The search looks for the strain along [001] under uniaxial stress that brings the band gap of Cd2SeS (P4/mmm) to 0.23 eV within 0.01 eV, using HSEsol calculations in the unnamed plane-wave code. Before these calculations, each structure was relaxed with PBEsol. Each run must use one of the following settings: -0.8, 0, +0.8 and +1.6 %.

At +0.8 %, the first calculation gives 0.27 eV. The result lies above the target, and a single run gives no direction. The run at -0.8 % gives 0.37 eV. Drawing a straight line through the last two runs puts the target at about +1.44 %. The run at +1.6 %, nearest to it, gives 0.23 eV. This meets the target 0.23 eV within the tolerance. The search ends here, after three runs.